Ionisation energy among films that contain oxygen

We seek, among 11 films that contain oxygen, a crystal whose ionisation energy is 5.390 eV to within 0.100 eV. Each candidate is calculated in turn using PBE in VASP. For each candidate, the band gap from earlier calculations is:

| candidate | crystal structure | film | band gap (eV) |
|---|---|---|---|
| MgScGaO4(11-20) | R3m | 5.0 Å | 2.95 |
| CuBiSeO(100) | P4/nmm | 4.0 Å | 0.44 |
| Mg3ZnO4(11-20) | P3m1 | 8.2 Å | 2.25 |
| YNbO4(010) | C2/c | 11.1 Å | 3.45 |
| Sr2NiMoO6(100) | I4/m | 5.6 Å | 0.66 |
| MgTiO3(0001) | R-3 | 18.7 Å | 2.27 |
| TaNbO5(010) | Cm | 7.7 Å | 2.48 |
| Na2BiSbO4(100) | C2 | 5.9 Å | 2.09 |
| CsClO4(001) | F-43m | 4.0 Å | 5.24 |
| AgBiO2(110) | Pmc2_1 | 7.0 Å | 1.21 |
| Y2Al2SO5(11-20) | – | 11 Å, S at the surface | 3.25 |

Among films that contain oxygen, a larger band gap mostly goes with a higher ionisation energy, according to earlier results. The search uses this rule.

For TaNbO5(010), the first candidate, the calculation gives 6.482 eV. The result exceeds the target. We therefore choose AgBiO2(110), whose band gap is smaller (1.21 eV), and obtain 3.944 eV. A straight line through the last two results puts the target at a band gap of about 1.93 eV. Of the remaining candidates, Na2BiSbO4(100) comes nearest (2.09 eV). It gives 5.351 eV. The condition is satisfied, and the search is complete after three runs.